## Candidates from films that contain oxygen for a required ionisation energy

Using rev-vdW-DF2 in VASP, calculate the ionisation energy of 13 films that contain oxygen one by one until one comes to 7.0 eV within 0.1 eV. All crystal structures had first been relaxed with PBEsol. The candidates and their band gaps, known from earlier runs:

| candidate | crystal structure | film | band gap (eV) |
|---|---|---|---|
| SrCaPdO3(001) | – | 13 Å, Ca at the surface | 0.5 |
| HfTiO4(010) | P2_12_12 | 5.1 Å | 2.9 |
| Sr2PdO3(001) | – | 13 Å, Sr at the surface | 0.3 |
| LuGaO3(001) | C2/m | 17.9 Å | 1.7 |
| MgZnO2(10-10) | R-3m | 5.2 Å | 0.6 |
| Al2O3(0001) | R-3c | 10.8 Å | 4.7 |
| HfO2(100) | P4_2/nmc | 5.3 Å | 2.4 |
| WPbO4(001) | I4_1/a | 6.0 Å | 3.5 |
| MgPbO3(11-20) | R3c | 10.8 Å | 0.9 |
| Ba2LaSbO6(010) | C2/m | 6.1 Å | 1.6 |
| TiO2(100) | P2_1/c | 4.7 Å | 2.4 |
| LiSiNO(100) | Pca2_1 | 7.8 Å | 3.5 |
| Zn3CdO4(100) | – | 11 Å, Cd at the surface | 0.7 |

Past results for films that contain oxygen: where the band gap is larger, the ionisation energy is mostly higher too. Choosing candidates on that basis.

Started with WPbO4(001). Its ionisation energy comes out at 7.4 eV.

The value is too high, so the next pick has a smaller band gap. HfTiO4(010), with 2.9 eV, gives 7.0 eV.

This is the crystal sought (target 7.0 eV). Search stopped after two runs.